Among 12 films that contain gallium, we look for one that reaches an ionisation energy of 3.97 eV, within 0.06 eV, calculating each candidate with PBEsol in GPAW. The following table collects the mean nearest-neighbour distance of the candidates, as earlier calculations give it.

| candidate | crystal structure | film | mean nearest-neighbour distance (Å) |
|---|---|---|---|
| Al2Ga3Sb4As(010) | Cm | 8.6 Å | 2.569 |
| Ga3Sb2As(100) | Imm2 | 4.2 Å | 2.490 |
| Li2AlGa2As(11-20) | P3m1 | 4.3 Å | 2.569 |
| AlGa3SbAs3(010) | Cm | 6.1 Å | 2.480 |
| Ga4TeSe5(010) | – | 12 Å, Te at the surface | 2.401 |
| Ga3SbAs2(11-20) | P3m1 | 8.3 Å | 2.484 |
| GaAgSeS(010) | Cc | 4.1 Å | 2.352 |
| Ga2InSb2As(11-20) | P3m1 | 8.6 Å | 2.575 |
| Ga3In2SbAs4(010) | Cm | 4.2 Å | 2.476 |
| Al4GaAs5(100) | I-4 | 4.5 Å | 2.584 |
| SrAl2GaAs(11-20) | P3m1 | 4.2 Å | 2.638 |
| AlGaSe3(010) | Cm | 5.7 Å | 2.379 |

To choose among the candidates, the search uses what earlier results show for films that contain gallium, namely that a larger mean nearest-neighbour distance mostly comes with a lower ionisation energy.

We begin with Ga3SbAs2(11-20) and obtain 4.82 eV. Since the value is too high, we choose Al4GaAs5(100), with a larger mean nearest-neighbour distance of 2.584 Å. The calculation gives 4.66 eV. The result lies above the target. We therefore turn to SrAl2GaAs(11-20), whose mean nearest-neighbour distance of 2.638 Å is larger, and obtain 3.96 eV. This value meets the target of 3.97 eV, so the search has found its crystal.